Using r2SCAN in VASP, we search for the biaxial strain in the (010) plane at which the volume per atom of Si3GeC6 (Cm) equals 9.49 Å³, give or take 0.03 Å³. Since calculations could be done at -2.4, -1.2, 0, +1.2 and +2.4 % only, the question must be answered among these values.

Starting at 0 %, we find 9.80 Å³.
With the value too high, the relevant fact is that stretching a crystal usually gives it more volume. Accordingly the next run uses −1.2 %, giving 9.64 Å³.
Fitting a straight line to the last two runs puts the target at about −2.3 %. We take −2.4 %, as close as we can get, and find 9.47 Å³.
That is close enough to 9.49 Å³, and the search stops after three runs.